Target: density of NaCoO2 (R-3m) at 5.455 g/cm³ ± 0.010 g/cm³. Variable: biaxial strain in the (0001) plane. Method LDA, program CP2K. Runs are available only at -2, -1, 0, +1 and +2 %.

The first calculation, at +2 %, gives 5.185 g/cm³. Because stretching a crystal usually lowers its density, a value that is too low calls for a step toward 0 %. Run at 0 %: 5.319 g/cm³. From a linear fit to the last two runs, target near −2.0 %. Closest setting −2 % gives 5.458 g/cm³. This is within the tolerance around the target of 5.455 g/cm³, so the search ends here after three runs.